Among 11 crystals of space group Cm that contain nitrogen, I looked for one with a shear modulus of 90.27 GPa to within 4.00 GPa, running MACE-MPA-0 in MACE on one candidate after the other.

The table lists the volume per atom for each candidate, as obtained in earlier calculations.

```
candidate,volume per atom (Å³)
GaIn5AsN5,17.085
Zr3Hf3N4O6,14.425
YSc2In2N5,12.767
B4PN3,7.487
YScC3N6,12.224
Zr2Nb3Si2N3,13.710
HfCrCN,9.998
TaVN,12.160
TiCrCN,8.751
ZrCrCN,10.314
Zr2HfTi3N6,10.861
```

In earlier results for crystals of space group Cm that contain nitrogen, the volume per atom and the shear modulus mostly move in opposite directions. A larger volume per atom therefore points to a lower shear modulus, and that guides the choice. For ZrCrCN, the first candidate, the result is 104.53 GPa. The last result lies above the target. Going to a larger volume per atom, the choice is Zr2HfTi3N6 with 10.861 Å³, giving 132.92 GPa. The result for Zr2HfTi3N6 moved away from the target, against the rule of thumb, so the volume per atom is not all that matters here. The search goes on. To bring the value down, the next candidate has a larger volume per atom: Zr3Hf3N4O6 (14.425 Å³). The result is 75.89 GPa. The straight line through the two most recent results crosses the target at a volume per atom of about 13.526 Å³. Zr2Nb3Si2N3, at 13.710 Å³, is the closest candidate left and gives 56.87 GPa. This run on Zr2Nb3Si2N3 did not follow the expected trend, so the volume per atom is not the only thing that counts. The search continues. Since the value falls short, a candidate with a smaller volume per atom comes next. That is TaVN (12.160 Å³), which gives 87.99 GPa. This is close enough to 90.27 GPa, and the search ends here after five runs.